Which thickness of a film with (100) faces gives FeCo (Cmmm) a density of states near the Fermi level of 1.047 states/eV per atom, within 0.010 states/eV per atom? Each run is a PBEsol calculation in GPAW with local orbitals. Only the settings 4.2, 5.6, 6.9 and 8.3 Å are open for runs.

At 5.6 Å the calculation gives 1.143 states/eV per atom.

The value is above the target, and the direction is not yet known. Second run at 4.2 Å gives 1.321 states/eV per atom.

The step went the wrong way, so the next run is at 6.9 Å. Result: 1.069 states/eV per atom.

Right direction, not far enough. Next at 8.3 Å: 1.043 states/eV per atom.

This meets the target within the tolerance, and no further runs are needed.